Among 14 films with (010) faces, we want the one whose electron affinity lies within 0.10 eV of 4.35 eV. We calculate the electron affinity for one candidate at a time with PBE, using GPAW 26.7.0. The structures used here were first relaxed with PBEsol. The tabulated values were then calculated on those fixed structures. Previous calculations provide the band gap for every candidate:

| candidate | crystal structure | film | band gap (eV) |
|---|---|---|---|
| Cu2BrCl(010) | Pmc2_1 | 19.9 Å | 0.868 |
| Ge3Sn2Te3Se2(010) | Cm | 8.3 Å | 0.619 |
| Sc2Ge2Te3Se2(010) | Cm | 8.5 Å | 0.919 |
| AlGaB2N4(010) | Cm | 5.7 Å | 2.491 |
| SrSnO2(010) | P2_1/m | 8.9 Å | 2.003 |
| Al2GaP3(010) | Imm2 | 11.6 Å | 1.252 |
| AlBN2(010) | Pmc2_1 | 15.0 Å | 2.098 |
| BaH2(010) | Pnma | 4.1 Å | 2.718 |
| AlB3PN3(010) | Cm | 7.0 Å | 0.886 |
| Ga2InAsP2(010) | Imm2 | 18.0 Å | 0.625 |
| AlGa2AsP2(010) | Cm | 3.9 Å | 1.881 |
| ScAl2InN4(010) | – | 12 Å, Sc at the surface | 1.241 |
| Si3GeSn2(010) | Imm2 | 8.3 Å, H-capped | 0.694 |
| GaIn2AsP2(010) | Imm2 | 6.1 Å | 0.440 |

Among films with (010) faces, a larger band gap has mostly gone with a smaller electron affinity in earlier results, and this guides which candidate to try next.

Starting with AlGa2AsP2(010), we obtain 3.71 eV. The result falls short, so we pick Al2GaP3(010), with a smaller band gap of 1.252 eV. Its result is 4.22 eV. A straight line through the last two results suggests a band gap near 1.092 eV. ScAl2InN4(010), at 1.241 eV, is the nearest remaining candidate and yields 2.32 eV. ScAl2InN4(010) did not follow the rule of thumb and moved the result away from the target. We continue, keeping in mind that band gap is not the whole story. Since the value is too low, the next choice is GaIn2AsP2(010), whose band gap of 0.440 eV is smaller. It yields 4.44 eV. That meets the requirement, and this crystal is the one the search was after. The search took four runs.